## Screening crystals of space group P-3m1 for a target transverse speed of sound

I am looking for a crystal among 13 crystals of space group P-3m1 whose transverse speed of sound is 2.45 km/s, give or take 0.10 km/s. Each candidate is calculated separately with PET-OMAD-S in UPET. Earlier calculations give the volume per atom for each candidate, as follows.

```
candidate,volume per atom (Å³)
Al3CoRh2,12.5
Y3Zn2Tl,23.4
ScGaInN3,11.0
Sc3Ni2Pt,16.0
Ti4AlGaC2,13.5
Hf4Mo2CN5,10.9
HfMo3N4,10.2
Hf2TiC2N,11.2
ZnPtGe2,17.6
Li13Ge5,14.6
SrZn2As2,21.8
ZrNbN2,11.1
WMo2O9,13.7
```

Earlier results for crystals of space group P-3m1 show that those with a larger volume per atom mostly have a lower transverse speed of sound. This relation guides the choice among the candidates. First run: Al3CoRh2, giving 3.52 km/s. The value lies above the target, which points to a larger volume per atom. The next candidate is Sc3Ni2Pt, with 16.0 Å³, and it yields 2.46 km/s. This is the crystal I was looking for, so the search ends here.